Among 16 crystals of three elements, we looked for one with a refractive index of 2.07, within 0.04. The refractive index was calculated with PBEsol in VASP, candidate by candidate.

Earlier calculations gave the band gap of each candidate. The table lists them.

| candidate | structure | band gap (eV) |
|---|---|---|
| LiScO2 | Pnma | 4.2 |
| MgWO4 | I4_1/amd | 4.4 |
| LiGaS2 | P-3m1 | 1.4 |
| Li2GeO3 | Cmc2_1 | 3.7 |
| B3SbAs2 | P3m1 | 0.6 |
| Ca2SbCl | P3m1 | 1.3 |
| HfTiO4 | P-4m2 | 2.4 |
| MgCdS2 | I-42d | 2.1 |
| K7NaO4 | P-43m | 1.7 |
| CsRb3Cl4 | Pm-3m | 4.7 |
| Ag3BrCl2 | I4/mmm | 0.4 |
| Mg6SeS5 | P31m | 3.1 |
| AlGa3H12 | R-3m | 0.6 |
| ZrHf3O8 | P-43m | 4.2 |
| ScInO3 | R32 | 2.8 |
| HfSnO3 | cubic perovskite | 1.7 |

The choice followed earlier results for crystals of three elements. In these, the refractive index was mostly lower where the band gap was larger.

1. ScInO3 was calculated first. The refractive index was 2.18.
2. That was too high. So a crystal with a larger band gap came next: Mg6SeS5, with 3.1 eV. It gave 2.06.

That result lay within the tolerance. This was the crystal looked for, found after two runs.